## Search over biaxial strain in the (0001) plane for a set volume per atom of Ru9Mo (P-6m2)

Aim: find the biaxial strain in the (0001) plane at which Ru9Mo (P-6m2) has a volume per atom of 14.559 Å³ (tolerance 0.020 Å³). Method: GFN1-xTB, run in tblite. The available settings are -1.5, -1, -0.5 and 0 %. No runs are possible between or beyond them.

First run at −0.5 %: 14.440 Å³.

As the value is too low and stretching a crystal usually gives it more volume, the search moves to 0 %. This gives 14.548 Å³.

This is close enough to 14.559 Å³, so the search ends here, after two runs.